The question is which of 9 crystals of space group Pmm2 has a formation energy of -0.430 eV/atom, within 0.020 eV/atom. The formation energy is calculated with r2SCAN in VASP, one candidate at a time. For each candidate, the mean nearest-neighbour distance had already been calculated. These values are as follows.

| candidate | mean nearest-neighbour distance (Å) |
|---|---|
| ZnSnAsP | 2.441 |
| CoNiAsP | 2.324 |
| RhRu3 | 2.647 |
| CuAg2Sn | 2.839 |
| W3MoSi7Ge | 2.587 |
| Ag3Pd3Sn2 | 2.826 |
| Al3InAsP3 | 2.410 |
| AlIn3As2P2 | 2.496 |
| ZrTi2NbSi8 | 2.517 |

Among crystals of space group Pmm2, a larger mean nearest-neighbour distance has in earlier results mostly gone with a higher formation energy, which served as a guide in choosing the next candidate. A calculation for Ag3Pd3Sn2, the first candidate, yields -0.223 eV/atom. The value being too high, the search turns to W3MoSi7Ge, which has a smaller mean nearest-neighbour distance (2.587 Å). Its calculated value is -0.282 eV/atom. Too high a value calls for a smaller mean nearest-neighbour distance, so AlIn3As2P2, with 2.496 Å, follows and gives -0.442 eV/atom. This crystal is therefore the one that was sought, and the search ended there.